Finding a crystal with a wanted effective electron mass among crystals of three elements

Using PBEsol in VASP, we calculate the effective electron mass of 12 crystals of three elements one at a time until we find one at 0.642 mₑ, within 0.020 mₑ. For each candidate, the minimum direct gap is known from previous calculations, as listed below.

```
candidate	structure	minimum direct gap (eV)
YAlN2	R3m	2.490
TlPbI3	cubic perovskite	1.078
YIn3O6	R3	2.072
Cs2NaBr3	P-3m1	3.984
Ga2TeSe2	P1	1.066
K4HF3	P4/mmm	4.173
NaSrP	half-Heusler	1.804
GeSnO4	P2_1/m	1.657
YAlO3	P3m1	3.051
Li2SnO2	P-3m1	1.114
YInN2	Pm	1.102
ZnCd3S4	P-4m2	1.157
```

Among crystals of three elements, a larger minimum direct gap has mostly gone together with a larger effective electron mass in earlier results. That trend helps decide which candidate to try next. A first run for YIn3O6 yields 0.252 mₑ. The target lies higher, so we went to a crystal with a larger minimum direct gap: K4HF3, at 4.173 eV, which gives 0.636 mₑ. We stop with K4HF3, whose result of 0.636 mₑ is close enough to 0.642 mₑ. It took two runs.